Finding the biaxial strain in the (010) plane that gives Hf5SnN6 (C2/m) a chosen volume per atom

We want to find the biaxial strain in the (010) plane at which Hf5SnN6 (C2/m) has a volume per atom of 12.44 Å³, give or take 0.03 Å³. To do so, we run calculations with MACE-MPA-0 in MACE. The calculations can only be carried out at a fixed set of settings, namely -2.4, -1.2, 0, +1.2 and +2.4 %.

At 0 %, the starting point, the result is 12.12 Å³.
With the current result too low, physics offers a clear hint: stretching a crystal usually gives it more volume. Following that hint, the search moves to +2.4 %, which gives 12.44 Å³.
The value now falls within the accepted range around the target, so the search is complete after two runs.